# Search for a specified minimum optical phonon frequency in crystals that contain germanium

Which of 12 crystals that contain germanium has a minimum optical phonon frequency of 181.6 cm⁻¹, within 6.0 cm⁻¹? We answer this by calculating the minimum optical phonon frequency of one candidate after another with r2SCAN in the unnamed plane-wave code. For each candidate, the volume per atom from earlier calculations is given below.

```
candidate,structure,volume per atom (Å³)
TiGe3O8,Pmmm,9.61
GeC,R3m,11.91
SiGe2,P3m1,21.80
SiGeO4,Cmmm,8.53
K2Li2GeSe4,Fddd,26.75
SiGeN2O,Cm,12.82
GePb4C3,P-4m2,21.79
CdGeO3,R-3,11.32
ZnGa2GeN4,I-42m,11.34
Si2GeN4,Imma,8.79
GeSnP2,I-42d,22.75
GePb4C3,P-43m,21.75
```

Among crystals that contain germanium, a larger volume per atom mostly goes with a lower minimum optical phonon frequency, according to earlier results. The search uses this trend.

CdGeO3 is calculated first and gives a minimum optical phonon frequency of 113.6 cm⁻¹.

This is below the target, so a crystal with a smaller volume per atom is next: SiGeO4, with 8.53 Å³. It gives 194.7 cm⁻¹.

A straight line through the last two results puts the target at a volume per atom of about 8.98 Å³. Of the remaining candidates, Si2GeN4 comes nearest (8.79 Å³), and it gives 180.5 cm⁻¹.

This matches the target of 181.6 cm⁻¹, so the search ends with this crystal.